This section finds, by EAM calculations in LAMMPS 22 Jul 2025, the strain along [0001] under uniaxial stress at which the transverse strain of Fe2Co3Pt (P-3m1) comes within 0.06 % of 0.50 %. Calculations are available only at -2.4, -1.2, +1.2 and +2.4 %.

Run 1: +1.2 %, result −0.30 %. It is known that a crystal that is stretched in one direction usually shrinks across it. As the value so far is too low, the search continued with −2.4 %. The result was 0.62 %. Runs at −2.4 % and +1.2 % enclose the target. The intermediate setting −1.2 % gives 0.31 %. No setting meets the tolerance. The neighbouring settings −2.4 % and −1.2 % bracket the target 0.50 %, but neither result is close enough. The closest is −2.4 %, with 0.62 %. Linear interpolation between the two results reaches the target at about −1.9 %.